At which biaxial strain in the (110) plane does the Poisson's ratio of BPO4 (I-4) reach 0.088, within 0.001? Calculations with PBEsol in Quantum ESPRESSO answer this. The possible settings are 0, +0.5, +1 and +1.5 %. Values between them were not calculated.

The first run is made at 0 %. The result is 0.110. A result that is too high at an extreme setting leaves settings on one side only. The search therefore continued with +1 %. This run gave 0.096. By a linear estimate, the target lies at about +1.57 %. The run is made at +1.5 %, the nearest possible setting. It yields 0.088. This is within the tolerance, and the search ended.